Using PBEsol in VASP 6.6.1, we look for the strain along [001] under uniaxial stress that brings the mean nearest-neighbour distance of TiNbSi4 (Amm2) to 2.5001 Å, within 0.0006 Å. Calculations are available at -3, -1.5, 0, +1.5 and +3 % and at no other settings.

The first run, at -1.5 %, gives 2.5051 Å. We are above the target, but one run cannot tell us the direction. A second run at 0 % gives 2.5020 Å. The last two runs define a straight line, which crosses the target at about +0.9 %. At +1.5 %, the nearest available setting, the result is 2.4998 Å. That meets the target: at +1.5 %, the value is 2.4998 Å.